## Finding the share of N replaced by As at which GaN (wurtzite) has the mean nearest-neighbour distance we want

The goal is a mean nearest-neighbour distance of 2.2500 Å for GaN (wurtzite), within 0.0300 Å. We look for the share of N replaced by As that gives it. The runs use r2SCAN in VASP. There are runs at 0, 33.3, 50, 83.3 and 100 %. Those are the only settings we can use.

First try: 100 %. That gives 2.4520 Å.

With the extreme setting yielding an excessive value in the first run, the remaining candidates all lie on a single side. The subsequent calculation at 83.3 % returns 2.2445 Å.

This is close enough to 2.2500 Å. We are done, after two runs.

If we interpolate between the runs, we get about 83.7 % for exactly 2.2500 Å.